The workflow varies the pressure for BaSe (rock salt). It stops when the calculated band gap is within 0.1 eV of 3.4 eV. All runs use GLLB-SC in GPAW. The crystal structures were relaxed beforehand with PBEsol. The available settings are limited to 0, 1.5, 3 and 6 GPa.

The starting setting is 3 GPa. The calculated value there is 3.6 eV. The target is lower than this result. A second point is needed to find the direction. At 0 GPa, the value is 3.9 eV.

The last two results define a straight line. This line meets the target at about 5.0 GPa. The next run uses the nearest setting, 6 GPa, and gives 3.4 eV. The target of 3.4 eV is reached within the tolerance. The search stops after three runs.

The table below lists all runs described above, in the order in which they were made.

```
pressure (GPa)  band gap (eV)
3                         3.6
0                         3.9
6                         3.4
```